For As4P3Br3 (single layer), the strain along a shortest lattice vector under uniaxial stress is varied until the band gap comes to 0.74 eV, within 0.02 eV. The calculations use PBEsol in VASP. The structures used here come from an earlier relaxation with PBE. The available settings are -2.4, -1.2, 0, +1.2 and +2.4 %, and runs at any other setting are not possible.

Run 1, at 0 %: 0.83 eV. This is above the target. One run does not show which way to go, so a second run is made at -1.2 %. It gives 0.92 eV.

A linear estimate from the last two runs puts the target near +1.2 %. The next run is at +1.2 %, the closest setting available, and gives 0.75 eV. That meets the target of 0.74 eV. Search complete.

All runs from the text above, in order of execution, are collected in the table below.

```json
[
  {"strain (%)": 0, "band gap (eV)": 0.83},
  {"strain (%)": -1.2, "band gap (eV)": 0.92},
  {"strain (%)": 1.2, "band gap (eV)": 0.75}
]
```